We look for a crystal with a band gap of 0.40 eV within 0.07 eV among 10 crystals that contain gallium. Each candidate gets its own r2SCAN calculation in GPAW. All structures were relaxed with PBE+D3(BJ) before these calculations. We start from the known mean atomic mass of all candidates:

| candidate | structure | mean atomic mass (u) |
|---|---|---|
| Ga4TeSe3 | P3m1 | 80 |
| Al3Ga5Te8 | P3m1 | 91 |
| GaSbTe3 | R3m | 115 |
| GaS | R3m | 51 |
| GaS | R-3m | 51 |
| GaS | P-6m2 | 51 |
| GaIn3Se4 | P3m1 | 91 |
| GaS | NiAs type | 51 |
| GaCuBr4 | P2/m | 75 |
| GaInTe2 | P-6m2 | 110 |

Earlier results on crystals that contain gallium guide the search. In that group, crystals whose mean atomic mass is higher mostly have a smaller band gap.

We start with GaS (R-3m), which gives 1.91 eV.

We need a higher mean atomic mass and take GaInTe2, with 110 u. It returns 0.38 eV.

With this the target 0.40 eV is reached, and this crystal is our answer. The search uses two runs.